Tuning the Poisson's ratio of LaPb3 (Cu3Au type) by share of Pb replaced by Sn

The question is at which share of Pb replaced by Sn the Poisson's ratio of LaPb3 (Cu3Au type) equals 0.280, to within 0.001. It is answered by PBEsol calculations carried out in VASP. Runs are available only at the following settings: 0, 33.3, 66.7 and 100 %.

The initial calculation at 66.7 % yields 0.292. Since the value exceeds the target and a single point gives no slope, a run at 100 % follows. Result: 0.280. The result agrees with the target of 0.280 within the tolerance. The search is complete after two runs.